Screening silicon vacancies in crystals that contain silicon for a target defect formation energy

Out of 9 silicon vacancies in crystals that contain silicon, one is sought whose defect formation energy equals 3.218 eV within 0.200 eV. The defect formation energy is computed candidate by candidate with PBEsol in VASP 6.6.1.

The starting point is the outward shift of the neighbours of each candidate, taken from earlier calculations. The table lists them.

| candidate | crystal structure | defect | mean outward shift of neighbours (Å) |
|---|---|---|---|
| Zr3Si3N8 | R3 | Si vacancy, cell of 27 atoms | 0.44 |
| Si4GeC3 | Amm2 | Si vacancy (next to 2 C), cell of 31 atoms | 0.12 |
| TaW3Si8 | P4/mmm | Si vacancy (next to 5 Si, 2 Ta and 3 W), cell of 23 atoms | −0.02 |
| ZrSiC2 | P3m1 | Si vacancy (site 2 of 2), cell of 31 atoms | 0.48 |
| Si8GeSn3 | P31m | Si vacancy (next to 1 Ge and 3 Sn), cell of 35 atoms | −0.37 |
| WMoSi4 | Cmme | Si vacancy (next to 1 Mo, 5 Si and 4 W), cell of 35 atoms | −0.03 |
| Si2GeSnO8 | Pm | Si vacancy (site 2 of 2), cell of 47 atoms | 0.19 |
| W3MoSi7Ge | Pm | Si vacancy (site 2 of 7), cell of 23 atoms | −0.03 |
| Si2GeSn | Pmm2 | Si vacancy (next to 4 Ge), cell of 23 atoms | −0.27 |

The choice among candidates rests on a trend seen earlier for silicon vacancies in crystals that contain silicon. There, a higher defect formation energy mostly accompanies a larger outward shift of the neighbours.

First, the Si vacancy in Si8GeSn3 is examined. Its defect formation energy is 0.840 eV. Too low a value calls for a larger outward shift of the neighbours. The candidate the Si vacancy in WMoSi4, with −0.03 Å, is calculated next and gives 3.152 eV. This crystal meets the target of 3.218 eV within the tolerance. Two runs were needed in total.